**Finding the biaxial strain in the (110) plane that gives LuH2 (fluorite) a chosen volume per atom**

At which biaxial strain in the (110) plane does the volume per atom of LuH2 (fluorite) come to 9.82 Å³, within 0.02 Å³? The following runs with LDA in VASP 6.6.1 settle this. The workflow can run calculations only at -0.75, 0, +0.75 and +1.5 %.

The first run, at 0 %, gives 9.94 Å³.
The next run uses -0.75 %. It was chosen because the value so far is too high and because stretching a crystal usually gives it more volume. The result is 9.83 Å³.
Since this is close enough to 9.82 Å³, within the tolerance, no further runs are needed. The search took two runs in total.